We have 9 crystals of two elements and want one whose band gap is 0.855 eV, give or take 0.200 eV. The band gap is calculated with FLEUR at the PBE+U level, one crystal at a time. A separate method, PBE, was used to relax the crystal structures before these calculations were run. The table below lists the mean atomic mass of each candidate, which is already known.

```
candidate  structure  mean atomic mass (u)
MgO        rock salt                    20
CdO        rock salt                    64
CoF2          rutile                    32
NiF2          rutile                    32
NiO             R-3m                    37
ZnO        rock salt                    41
VF2           rutile                    30
MgF2          rutile                    21
SnO        rock salt                    67
```

In earlier results for crystals of two elements, the mean atomic mass and the band gap mostly move in opposite directions, with a higher mean atomic mass going with a smaller band gap. This tells us which candidate to pick.

The search starts with VF2, for which we obtain 1.854 eV. The result is above the target, so the next candidate should have a higher mean atomic mass. We choose NiO, with 37 u, and get 3.089 eV. The result for NiO has moved away from the target, against the rule of thumb, so mean atomic mass is not all that counts. We carry on with the search. We are above the target, so we go to ZnO, whose mean atomic mass is higher at 41 u. This gives 0.741 eV. This lies within the tolerance, so we have found our crystal after three runs.